### Finding the pressure for a set density in TaPtSe4 (C2/m)

Runs with PBE+D3(BJ) in VASP 6.6.1 determine the pressure at which TaPtSe4 (C2/m) has a density of 9.536 g/cm³, within 0.040 g/cm³. Only the settings 0, 1, 2, 3 and 4 GPa are available for this search.

A first run at 0 GPa returns 8.832 g/cm³.
The value so far is too low. Since pressure raises the density, the search moves to 2 GPa, which gives 9.230 g/cm³.
The last two runs, joined by a straight line, point to about 3.5 GPa. The search takes 4 GPa, the nearest available, and obtains 9.547 g/cm³.
This meets the target of 9.536 g/cm³ within the tolerance, so no further run follows.